**Formation energy across crystals that contain ruthenium: locating a target value**

Which of 12 crystals that contain ruthenium reaches a formation energy of −1.70 eV/atom, to within 0.05 eV/atom? Candidates are calculated in turn with PBE in CP2K 2026.2.

Earlier calculations give the mean nearest-neighbour distance of each candidate, listed in the table below.

| candidate | mean nearest-neighbour distance (Å) |
|---|---|
| Co2NiRuSi8 (R3m) | 2.32 |
| TaRuW (P3m1) | 2.74 |
| TiRu2WO8 (P2/m) | 1.95 |
| NbIr2RuO8 (Cmmm) | 1.99 |
| Al2CoRu (Heusler) | 2.54 |
| Al6CoNiRu (P3m1) | 2.46 |
| Co2PdRuSi8 (R3m) | 2.35 |
| NiRuGe4 (R-3m) | 2.52 |
| Ta4Al3Ru (Im-3m) | 2.77 |
| Ru2SiGe (P2_1/m) | 2.47 |
| Pt2Ru2Si3Ge (Pm) | 2.44 |
| TaRuCN (R3m) | 2.07 |

Within crystals that contain ruthenium, those with a larger mean nearest-neighbour distance have mostly shown a higher formation energy in earlier results, and the selection follows this rule.

1. First, NiRuGe4 is calculated, giving a formation energy of −0.07 eV/atom.
2. A value that is too high calls for a smaller mean nearest-neighbour distance, so TiRu2WO8, whose mean nearest-neighbour distance is 1.95 Å, is calculated next, giving −1.73 eV/atom.

This crystal meets the target of −1.70 eV/atom, so the search ends after two runs.